Which of these 15 crystals that contain copper has a formation energy of −0.3747 eV/atom, within 0.0600 eV/atom? To find out, we calculate the formation energy candidate by candidate, with r2SCAN in the unnamed code.

The table below lists the mean atomic mass of each candidate, which is already known.

| candidate | structure | mean atomic mass (u) |
|---|---|---|
| Cu2AgIr | P3m1 | 106.80 |
| Cu3Ir | P6_3/mmc | 95.71 |
| Mg2AlCuSe4 | I-42m | 56.88 |
| AlCu2Mo3 | P4/mmm | 73.65 |
| CuPt | Pmmn | 129.31 |
| K2CuCl4 | P4/mmm | 40.51 |
| Al6Cu3PtRu2 | P4/mmm | 62.48 |
| BaSrCu6O8 | Immm | 45.89 |
| TiAlCu2 | P4/mmm | 50.49 |
| Nb3AlCu2 | P4/mmm | 72.13 |
| Ti2AlCu | I4/mmm | 46.57 |
| InCuO2 | P3m1 | 52.59 |
| Ta3Cu2 | I4/mmm | 133.99 |
| Al6CuIrMo | I4mm | 57.07 |
| InCuSn | R-3m | 99.03 |

The choice is guided by what earlier results show for crystals that contain copper. Within this group, a higher mean atomic mass mostly comes with a higher formation energy.

We start the search with Al6CuIrMo and obtain −0.2036 eV/atom.

We are above the target, and a crystal with a lower mean atomic mass comes next: Ti2AlCu, at 46.57 u. Its result is −0.2613 eV/atom.

That lies above the target, so we look for a lower mean atomic mass. The choice is K2CuCl4, whose mean atomic mass is 40.51 u, and the result is −1.6143 eV/atom.

A linear estimate gives a mean atomic mass of about 46.06 u. Among the remaining candidates, BaSrCu6O8 comes closest at 45.89 u. It gives −1.3154 eV/atom.

At this point the search has found no crystal that fits. The wanted mean atomic mass should lie between 45.89 u and 46.57 u, as the results and the guiding rule indicate, and no candidate left to try lies in that range. Across four runs, the closest value was −0.2613 eV/atom, for Ti2AlCu.